There are 14 crystals that contain gallium to choose from. We want one with a band gap of 4.04 eV, give or take 0.20 eV. We calculate one candidate at a time with r2SCAN in VASP. The structures used here come from an earlier relaxation with PBE.

We already know the mean atomic mass for all candidates. The table shows these values.

```
candidate    structure  mean atomic mass (u)
YScGaN3           P3m1                  40.9
GaBiO3            R-3c                  65.3
GaAlN2           P-4m2                  31.2
GaNi         CsCl type                  64.2
MgZnGa4O8        F-43m                  35.5
GaAu              Pnma                 133.3
K3GaTe3         P2_1/c                  81.4
Al2Ga3In3N8       P3m1                  45.0
Al5GaSb6            Cm                  77.9
ScAl2GaO6           Cm                  26.5
SrYGaO4           I4mm                  44.3
Ga3In2P5            Cm                  59.4
GaMo6Bi           Pm-3                 106.8
AlGaIn2Se6          R3                  80.0
```

For crystals that contain gallium, earlier results show that the mean atomic mass and the band gap mostly move in opposite ways. So a higher mean atomic mass points to a smaller band gap. I chose candidates with this in mind.

Our first candidate is GaBiO3, with a calculated band gap of 2.75 eV. That value is too low. We move to a lower mean atomic mass and take YScGaN3, whose mean atomic mass is 40.9 u. The result is 1.26 eV. With YScGaN3, we got further from the target. This does not fit the rule of thumb. The mean atomic mass is only part of the story. The search continues. Since the result is too low, we look for a lower mean atomic mass. ScAl2GaO6 has 26.5 u. Its result is 4.12 eV. That matches the target of 4.04 eV within the tolerance. The search ends with this crystal.